Among 9 crystals of space group Fd-3m, which one has a density of 4.4 g/cm³, to within 0.3 g/cm³? Candidates are calculated one after the other with LDA in VASP 6.6.1.

The known values of mean atomic mass for the candidates are given below.

| candidate | mean atomic mass (u) |
|---|---|
| Nb | 92.9 |
| GeSnTe2 | 111.6 |
| ZnCd | 88.9 |
| Hf3N4 | 84.5 |
| HfNbC2 | 73.9 |
| NaAg3S2 | 68.5 |
| LiZn | 36.2 |
| PdPt | 150.8 |
| CO2 | 14.7 |

Previous calculations on crystals of space group Fd-3m show a tendency for the density to be higher when the mean atomic mass is higher. This tendency informs the choice of the next candidate. For PdPt, the first crystal considered, the calculation gives 17.3 g/cm³. This is too high, so a crystal with a lower mean atomic mass is chosen next: LiZn, with a mean atomic mass of 36.2 u. It gives 4.6 g/cm³. The calculation for LiZn yields 4.6 g/cm³, which is within the tolerance. This concludes the search after two runs.